We want the pressure at which Zn3Sb2 (Pn-3m) has a mean nearest-neighbour distance of 2.70 Å, give or take 0.01 Å, and find it with r2SCAN in VASP. Any answer must be taken from the settings that can actually be run, which are 0, 1.5, 3 and 4.5 GPa.

Starting at 0 GPa, the result is 2.72 Å.

So far the result is too high, and we know that pressure usually brings the atoms closer together. That points to 1.5 GPa as the next setting. It gives 2.70 Å. The result lies within the tolerance, which ends the search after two runs.